### Crystals of space group P-3m1: screening by density

This entry searches 12 crystals of space group P-3m1 for a density of 6.42 g/cm³, allowing a deviation of 0.40 g/cm³. Each candidate is calculated separately with PBEsol in VASP 6.6.1. As a guide, the table below gives the mean atomic mass, which is known for every candidate:

| candidate | mean atomic mass (u) |
|---|---|
| LuScO3 | 53.6 |
| PdRu | 103.7 |
| Cs3SnPb2Br9 | 110.1 |
| Ga3InCu4O8 | 44.1 |
| WMoB4 | 53.8 |
| TlIr2Pb2 | 200.6 |
| Na2CuO2 | 28.3 |
| LaGe2Sn2 | 104.3 |
| Ba3Ru2SnO9 | 58.5 |
| Pd2Pt | 136.0 |
| LiAg | 57.4 |
| Zr2CN4 | 35.8 |

Among crystals of space group P-3m1, a higher mean atomic mass has generally gone together with a higher density in earlier results, and the search makes use of this.

1. Na2CuO2 is calculated first and gives 4.01 g/cm³.
2. Since the value is too low, Ba3Ru2SnO9 is calculated next, its mean atomic mass (58.5 u) being higher. The result is 7.35 g/cm³.
3. On a linear estimate from the two most recent results, the target corresponds to a mean atomic mass near 50.1 u. The closest remaining candidate is LuScO3, at 53.6 u. Its result is 7.72 g/cm³.
4. The outcome for LuScO3 departs from what the mean atomic mass would suggest, moving away from the target. With this in mind, the search is continued. Since the value is too high, Zr2CN4 is calculated next, its mean atomic mass (35.8 u) being lower. The result is 4.81 g/cm³.
5. According to a linear estimate, a mean atomic mass of approximately 45.6 u should meet the target. The nearest of the remaining crystals is Ga3InCu4O8, whose mean atomic mass is 44.1 u, and the calculation gives 6.32 g/cm³.

This crystal is the one sought, and the search concludes after five runs.